### Finding the biaxial strain in the (001) plane at which Ta6NbC7 (Immm) reaches a wanted density

Using the unnamed code with PBEsol, we search for the biaxial strain in the (001) plane at which the density of Ta6NbC7 (Immm) equals 13.881 g/cm³, allowing 0.020 g/cm³. Runs can be performed at -1, -0.5, 0, +0.5 and +1 %, but not at any intermediate setting.

A first run at -0.5 % gives 13.773 g/cm³.

The value we have is too low, and stretching a crystal usually lowers its density. This places the next run at -1 %, which returns 13.870 g/cm³.

That result meets the target of 13.881 g/cm³ within the tolerance, and we stop after two runs.